Among 14 crystals of space group P4mm, I searched for one whose mean nearest-neighbour distance is 2.2372 Å to within 0.0300 Å. Each candidate was calculated separately with PBEsol in Quantum ESPRESSO. Known mean atomic mass of the candidates:

| candidate | mean atomic mass (u) |
|---|---|
| FeNi3Pt4 | 126.5 |
| BaPd2GeP | 90.8 |
| CsRbICl | 95.2 |
| AlPd2Ir2As | 116.5 |
| HfPbO3 | 86.7 |
| TiSnPb2O6 | 67.7 |
| Sc2AlInN4 | 36.0 |
| Al3NiCuIr | 65.9 |
| NaTi2BiO6 | 42.4 |
| BaSrZrHfO6 | 59.1 |
| SrTi2SnO6 | 39.8 |
| FeCo3Ni3Pt | 75.5 |
| TaAlCoRu | 92.0 |
| Hf2SnPb3O9 | 82.8 |

To choose among the candidates, I rely on earlier results for crystals of space group P4mm, which show that those with a higher mean atomic mass mostly have a larger mean nearest-neighbour distance.

My first calculation was for FeNi3Pt4. It gave 2.5687 Å. The result is above the target. Next came CsRbICl, with a lower mean atomic mass of 95.2 u, which gave 3.3807 Å. The result for CsRbICl moved away from the target, against the rule of thumb, so mean atomic mass alone does not settle the matter. I continued the search. Since the value exceeds the target, I took Sc2AlInN4, whose mean atomic mass is lower at 36.0 u. The result was 2.1262 Å. A straight line through the last two results puts the target at a mean atomic mass of about 41.2 u. Of the remaining candidates, NaTi2BiO6 comes nearest (42.4 u), and it gave 1.9547 Å. Contrary to the rule of thumb, NaTi2BiO6 lies further from the target. The mean atomic mass is evidently not all that counts, and I went on with further candidates. Since the value falls short of the target, I took Al3NiCuIr, whose mean atomic mass is higher at 65.9 u. The result was 2.5259 Å. From a straight line through the last two results, the target lies at a mean atomic mass of about 54.0 u. The run for BaSrZrHfO6, the nearest remaining candidate at 59.1 u, gave 2.2330 Å. This crystal is the one I was looking for.